Calculations with PET-OMat-S in UPET were made, one candidate at a time, to find which of 11 crystals that contain lithium had a transverse speed of sound of 3.0 km/s within 0.1 km/s. For each candidate the mean nearest-neighbour distance was known from earlier calculations, as listed in the following table.

| candidate | mean nearest-neighbour distance (Å) |
|---|---|
| Li2GdIn (Heusler) | 2.9958 |
| LiNbO3 (R3c) | 1.9373 |
| LiInCdNi (F-43m) | 2.7623 |
| Li4VO4 (I-4) | 1.8564 |
| LiInTe2 (R3m) | 2.7620 |
| NaLiAu2Ge2 (Imm2) | 2.7103 |
| Li4Al2Ga2Te5Se3 (P1) | 2.5443 |
| Li4Ag2BiSb (P-4m2) | 2.8989 |
| LiSbTe2 (Imma) | 3.0392 |
| Li3Ni3RuO8 (R-3m) | 1.9907 |
| Li18Si3Pb5 (P3m1) | 2.6841 |

The candidates were ordered using earlier results for crystals that contain lithium: in those, a larger mean nearest-neighbour distance mostly meant a lower transverse speed of sound.

1. First, LiNbO3 was calculated: 3.5 km/s.
2. Being too high, the result pointed to a larger mean nearest-neighbour distance. Li4Al2Ga2Te5Se3 (2.5443 Å) was calculated next and gave 1.9 km/s.
3. A straight line through the last two results put the target at a mean nearest-neighbour distance of about 2.1270 Å. Of the candidates left, Li3Ni3RuO8 came nearest, at 1.9907 Å, and gave 3.1 km/s.

Its result matched 3.0 km/s within the tolerance, which made it the crystal looked for.